### Finding the pressure that gives Ag (hcp) a chosen lattice parameter c

For Ag (hcp), the pressure is varied until the lattice parameter c reaches 4.6450 Å within 0.0020 Å, with each run calculated by LDA in SIESTA 5.4.2. At settings other than 0, 1.5, 3 and 4.5 GPa, no runs could be done.

The search begins at 0 GPa, and the result there is 4.6625 Å.

Up to this point the value was too high. It is known that pressure usually shortens the lattice parameters, so the search moved to 3 GPa and obtained 4.6266 Å.

A linear estimate based on the last two runs points to about 1.5 GPa. We therefore run at 1.5 GPa, the closest available setting, and obtain 4.6457 Å.

This is within the tolerance, so the search ended after three runs.